**Using biaxial strain in the (10-10) plane to adjust the mean nearest-neighbour distance of Nb5C2N3 (R-3m)**

Calculations with PBE in VASP 6.6.1 are used to answer one question: at which biaxial strain in the (10-10) plane does Nb5C2N3 (R-3m) reach a mean nearest-neighbour distance of 2.2054 Å, within 0.0001 Å? Runs can only be made at -1, -0.5, 0, +0.5 and +1 %.

A first calculation at +0.5 % gives 2.2051 Å. Here the result is too low. Since stretching a crystal usually moves its atoms apart, we can tell where to look rather than guess. The next run uses +1 %, and it yields 2.2054 Å. The result lies within the tolerance, so no further runs are needed.